Tuning the minimum direct gap of MgZnSe2 (P3m1) by biaxial strain in the (0001) plane

This search determines the biaxial strain in the (0001) plane that brings the minimum direct gap of MgZnSe2 (P3m1) to 1.73 eV, within 0.02 eV. Calculations use PBEsol+D3 and are performed in SIESTA 5.4.2. Runs are available only at the following settings: -1, 0, +1 and +2 %.

Starting at +2 %, the result is 1.57 eV. Run 1 was made at an extreme setting, and its result was too low. The search therefore continues on one side only, with 0 %. Result: 1.85 eV. The last two results, joined by a straight line, put the target near +0.9 %. The run is made at +1 %, the closest available setting, and gives 1.72 eV. This is within the tolerance, and the search ends.